**Screening crystals of space group Pa-3 for a given minimum direct gap**

Which of 13 crystals of space group Pa-3 has a minimum direct gap of 3.9 eV, within 0.2 eV? To answer this, candidates are calculated one after another using HSE06@PBE in GPAW. Prior to these calculations, all structures had been relaxed using PBE.

The table below lists the known mean atomic mass of each candidate.

```
candidate  mean atomic mass (u)
CdS2                      58.84
MgF2                      20.77
ZnS2                      43.17
SrTe2                    114.27
HfS2                      80.87
MgO2                      18.77
GaP                       50.35
GeO2                      34.88
RuSe2                     86.34
ZnSe2                     74.44
GaHO2                     25.68
MgTe2                     93.17
RuS2                      55.06
```

Previous results show a tendency, within crystals of space group Pa-3, for a higher mean atomic mass to go with a smaller minimum direct gap. This informs the order in which candidates are examined.

First to be calculated is MgTe2, with a minimum direct gap of 1.8 eV. The result lies below the target. The next choice, CdS2, has a lower mean atomic mass of 58.84 u and gives 2.3 eV. Since the result is below the target, GeO2 is chosen next for its lower mean atomic mass of 34.88 u. Its result is 2.1 eV. The result for GeO2 moved away from the target, against the rule of thumb, so the mean atomic mass is evidently not the only factor. The search continues. Since the result is below the target, MgO2 is chosen next for its lower mean atomic mass of 18.77 u. Its result is 6.2 eV. Drawing a straight line through the two latest results gives a mean atomic mass of about 27.81 u. GaHO2, with 25.68 u, is the nearest of those remaining and gives 4.0 eV. That matches the target of 3.9 eV to within tolerance, so this crystal is the one sought, found after five runs.